Among 11 films that contain tantalum, one with a density of states near the Fermi level of 1.2 states/eV per atom, within 0.1 states/eV per atom, is sought. Calculations use PBEsol in VASP, one candidate per run.

The mean nearest-neighbour distance of each candidate is known from earlier calculations and is listed below.

\begin{tabular}{lrrr}
\hline
candidate & crystal structure & film & mean nearest-neighbour distance (Å) \\
\hline
Ti2TaWN2(110) & P4mm & 8.6 Å & 2.06 \\
Ta2W(100) & Fmmm & 9.7 Å & 2.66 \\
HfTaSi(010) & Pnma & 7.2 Å & 2.62 \\
TiTaCN(11-20) & R3m & 6.1 Å & 2.05 \\
TaNi2(001) & I4/mmm & 11.7 Å & 2.55 \\
TaRu3(111) & Cu3Au type & 4.5 Å & 2.56 \\
Ta2AlC(11-20) & R-3m & 4.6 Å & 2.26 \\
Ta2Si3Ge(010) & Amm2 & 9.3 Å & 2.64 \\
TaAg(001) & P4/nmm & 6.0 Å & 2.81 \\
ZrTaC2(11-20) & R-3m & 8.0 Å & 2.17 \\
TaNbVC3(010) & Imm2 & 8.7 Å & 2.08 \\
\hline
\end{tabular}

The choice is guided by earlier results for films that contain tantalum: where the mean nearest-neighbour distance is larger, the density of states near the Fermi level is mostly higher as well.

First run: TaNbVC3(010), giving 0.5 states/eV per atom. The result is below target. Next is TaNi2(001), with a larger mean nearest-neighbour distance of 2.55 Å, giving 0.6 states/eV per atom. The value is too low. TaAg(001), whose mean nearest-neighbour distance is larger at 2.81 Å, gives 2.1 states/eV per atom. Estimating linearly, the target corresponds to a mean nearest-neighbour distance of about 2.65 Å. Ta2Si3Ge(010), at 2.64 Å, is run next and gives 0.6 states/eV per atom. The last two results, joined by a straight line, point to a mean nearest-neighbour distance of about 2.71 Å. Next is Ta2W(100) (2.66 Å): 1.2 states/eV per atom. That meets the target within the tolerance. This crystal is the one sought, and the search ends here.